This page follows a search among 10 crystals that contain indium for an effective hole mass of 1.44 mₑ, within 0.05 mₑ. Each candidate gets its own LAK calculation in VASP. Previous calculations supply the minimum direct gap for all candidates. We list them here.

```
candidate          minimum direct gap (eV)
GaInAsP (P-4m2)                        1.0
In3BN4 (P3m1)                          0.5
AlGaIn4N6 (P3)                         1.0
Ga2InB2N5 (I-4m2)                      2.2
Y3Al2InN6 (P31m)                       1.9
ScAl2In3N6 (P31m)                      1.9
AlGaInAs3 (P3m1)                       0.8
YAlIn2N4 (Cm)                          1.6
Al2In3BN6 (P3m1)                       1.2
AlInAs2 (P-4m2)                        1.4
```

Earlier results for crystals that contain indium suggest a rule of thumb. If the minimum direct gap is larger, the effective hole mass is mostly larger as well, and this steers the search.

For AlGaIn4N6, the first candidate, we get 0.35 mₑ. This is too low, so we move to a crystal with a larger minimum direct gap: YAlIn2N4, with 1.6 eV. It gives 1.46 mₑ. So this crystal is the one we look for, found after two runs.